# A target density of states near the Fermi level among crystals that contain tantalum

The goal is to find, among 9 crystals that contain tantalum, a crystal whose density of states near the Fermi level is 0.71 states/eV per atom to within 0.02 states/eV per atom. The density of states near the Fermi level was computed with LDA in VASP, candidate by candidate.

The mean atomic mass is already known for every candidate:

```json
[
  {"candidate": "Ta3Ru5W2", "structure": "P4/mmm", "mean atomic mass (u)": 141.59},
  {"candidate": "TaSeS", "structure": "P-6m2", "mean atomic mass (u)": 97.33},
  {"candidate": "TaVN", "structure": "P3m1", "mean atomic mass (u)": 81.97},
  {"candidate": "TaWGe", "structure": "P4/nmm", "mean atomic mass (u)": 145.81},
  {"candidate": "Ta2NbP3", "structure": "P-3m1", "mean atomic mass (u)": 91.29},
  {"candidate": "Sr2TaBiO6", "structure": "P4/mmm", "mean atomic mass (u)": 66.12},
  {"candidate": "TaGe", "structure": "P6_3/mmc", "mean atomic mass (u)": 126.79},
  {"candidate": "Ta2V2SiC3", "structure": "R3m", "mean atomic mass (u)": 65.99},
  {"candidate": "Ta2W3C2N3", "structure": "Pm", "mean atomic mass (u)": 97.95}
]
```

For crystals that contain tantalum, earlier results suggest that those with a higher mean atomic mass mostly have a higher density of states near the Fermi level too. That helps narrow down which candidate to try.

1. The first calculation is for Sr2TaBiO6. It gives 0.11 states/eV per atom.
2. Since the result is below the target, I picked a crystal with a higher mean atomic mass, TaGe with 126.79 u, and got 0.79 states/eV per atom.
3. Too high. Moving to a lower mean atomic mass, the next candidate is Ta2W3C2N3 (97.95 u), which gives 0.19 states/eV per atom.

After three runs, I have to report that the search came up empty. The results and the search rule both point to a mean atomic mass somewhere between 97.95 u and 126.79 u, and there's no untried candidate in that interval. TaGe's value of 0.79 states/eV per atom was the nearest we got.